This study identifies, by calculation, the biaxial strain in the (0001) plane required for the volume per atom of ScInN2 (P3m1) to equal 15.367 Å³ within 0.020 Å³. All runs use PBE as implemented in CP2K. The settings considered here are limited to -3, -2, -1 and 0 %.

At -1 %, the first run returns 15.218 Å³. The present value is too low. Because stretching a crystal usually gives it more volume, the appropriate next setting is 0 %, and this yields 15.360 Å³. The search is complete: 0 % gives 15.360 Å³, meeting the target after two runs.